Calculations with PBE+D3(BJ) in VASP were used to find, among 10 crystals of three elements, one whose mean nearest-neighbour distance is 2.431 Å, within 0.020 Å. One candidate was calculated at a time. Below, each candidate is given with its mean atomic mass, which was known in advance.

```
candidate  structure  mean atomic mass (u)
WAsBr         P6_3mc                 112.9
ZnCdBr4         C2/m                  82.9
Hf2Br3Cl3         Cm                  87.9
LaLuTe6         Amm2                 134.9
W4Se3S5           P1                  94.4
Ti2SeS3           Cm                  45.1
B6PN5           Amm2                  13.8
Sb3TeSe2       P-3m1                 108.5
HfSn4S10       P-3m1                  64.9
TiSn2Se6       P-3m1                  84.3
```

The candidates were chosen with the help of earlier results for crystals of three elements, in which a higher mean atomic mass mostly goes together with a larger mean nearest-neighbour distance.

1. First, Hf2Br3Cl3 was calculated, with a result of 2.537 Å.
2. The result exceeded the target, and ZnCdBr4, whose mean atomic mass was 82.9 u, was chosen for its lower mean atomic mass. It gave 2.668 Å.
3. For ZnCdBr4, the result went the wrong way, which shows that the mean atomic mass does not decide everything. The search was continued from there. To bring the result down, HfSn4S10 was taken next, as its mean atomic mass of 64.9 u is lower. It gave 2.572 Å.
4. By a linear estimate through the last two results, the target lies at a mean atomic mass of about 38.5 u. Among the remaining candidates, Ti2SeS3 is closest, at 45.1 u, and gave 2.430 Å.

With this value the target of 2.431 Å is reached within the tolerance, and this crystal was taken as the answer after four runs.